## Biaxial strain in the (001) plane needed to reach a target mean nearest-neighbour distance in Si2GeSn (Pmm2)

At which biaxial strain in the (001) plane does the mean nearest-neighbour distance of Si2GeSn (Pmm2) reach 2.4645 Å, within 0.0010 Å? This is answered here by calculations with PBE in VASP. Calculations are available only at the following settings: -2.4, -1.6, -0.8 and 0 %.

The first run, at −1.6 %, gives 2.4554 Å. Because stretching a crystal usually moves its atoms apart, a result that is too low tells us which side to search on. The next run uses −0.8 % and gives 2.4642 Å. Since this lies within the tolerance, the search is finished.